Which of 14 crystals that contain aluminium has a maximum zone-centre phonon frequency without LO shift of 701 cm⁻¹, within 10 cm⁻¹? Candidates are calculated one by one with PET-OMAD-S in UPET. Already at hand is the mean atomic mass of every candidate:

| candidate | mean atomic mass (u) |
|---|---|
| Al2GaAs2P (Cm) | 51 |
| TiAl2Ru3 (P-3m1) | 68 |
| K4AlAgSn2 (C2/m) | 66 |
| NbAl2 (I4/mmm) | 49 |
| Sc4AlInN6 (C2/m) | 34 |
| AlIn2P3 (I-4m2) | 58 |
| AlCu2IN2 (I-4m2) | 51 |
| Li2AlAg (F-43m) | 37 |
| Al2InAsP2 (Imm2) | 51 |
| NbAlRh2 (P4/mmm) | 81 |
| Al3Ru2 (I4/mmm) | 57 |
| Sc2AlN3 (P-3m1) | 26 |
| Zn2AlCuS4 (I-42m) | 44 |
| Al2CuAg (P-6m2) | 56 |

Among crystals that contain aluminium, those with a higher mean atomic mass mostly have a lower maximum zone-centre phonon frequency without LO shift, according to earlier results. The choice follows that.

1. The first candidate is AlIn2P3. Its maximum zone-centre phonon frequency without LO shift comes out as 404 cm⁻¹.
2. Too low. A crystal with a lower mean atomic mass comes next: Sc2AlN3, at 26 u. It gives 699 cm⁻¹.

That matches 701 cm⁻¹ within the tolerance, so this is the crystal.